Which of 13 crystals of space group R3 has a density of 6.543 g/cm³, within 0.200 g/cm³? We calculate the density candidate by candidate with MACE-MPA-0+D3(BJ) in MACE 0.3.16.

The following table gives the known mean atomic mass of each candidate:

| candidate | mean atomic mass (u) |
|---|---|
| ZrCdAu6S6 | 112.7 |
| ScGa2InO6 | 39.5 |
| MgZnGe2O6 | 33.1 |
| RbLiNb2O6 | 37.4 |
| Cu6Hg3As4S12 | 66.7 |
| NaLiTa2O6 | 48.8 |
| AlGa3O6 | 33.2 |
| AlGa2InO6 | 37.7 |
| Mg2TiSnO6 | 31.1 |
| Ga3InO6 | 42.0 |
| BaScAlB2O7 | 28.6 |
| CaCdSn2O6 | 48.6 |
| Lu2InSbO6 | 68.3 |

Earlier results indicate that, among crystals of space group R3, the density is mostly higher when the mean atomic mass is higher. We let this guide the search.

1. The search opens with MgZnGe2O6. Its density is 5.502 g/cm³.
2. Too low. Next comes NaLiTa2O6, with a higher mean atomic mass of 48.8 u. We obtain 7.103 g/cm³.
3. Drawing a straight line through the last two results, we expect the target at a mean atomic mass of about 43.3 u. The nearest candidate left is Ga3InO6 (42.0 u), which yields 6.618 g/cm³.

The value meets the target of 6.543 g/cm³ within the tolerance, so this crystal is the one we want.